Searching films with (110) faces for a given electron affinity

Take 9 films with (110) faces. We're looking for an electron affinity of 3.8 eV, to within 0.1 eV. We compute one candidate at a time, with HSE06 in VASP. The geometries here were relaxed with LDA first. These calculations used them as they were.

Earlier calculations gave the band gap for every candidate. The table lists them.

| candidate | crystal structure | film | band gap (eV) |
|---|---|---|---|
| LuYN2(110) | P4/mmm | 7.1 Å | 1.23 |
| BeSe(110) | zinc blende | 7.2 Å | 3.45 |
| InCuTe2(110) | I-42d | 6.5 Å | 0.82 |
| InAlN2(110) | I-42d | 8.2 Å | 2.13 |
| CdTe(110) | zinc blende | 4.5 Å | 2.80 |
| Cs2NaScF6(110) | Fm-3m | 12.1 Å | 7.79 |
| InSb(110) | – | 14 Å, Sb at the surface | 1.26 |
| Ga2S3(110) | Imm2 | 13.7 Å | 3.50 |
| GaSb(110) | zinc blende | 8.6 Å | 1.17 |

Earlier results on films with (110) faces tell us something. Band gaps and electron affinities mostly move in opposite directions there. A larger band gap points to a smaller electron affinity. That guides the search.

1. For Cs2NaScF6(110), the electron affinity is 1.4 eV. That's our starting point.
2. Too low. So next we want a smaller band gap. That's InAlN2(110), at 2.13 eV. It gives 3.8 eV.

That is within the tolerance of the target. So we have found it, after two runs.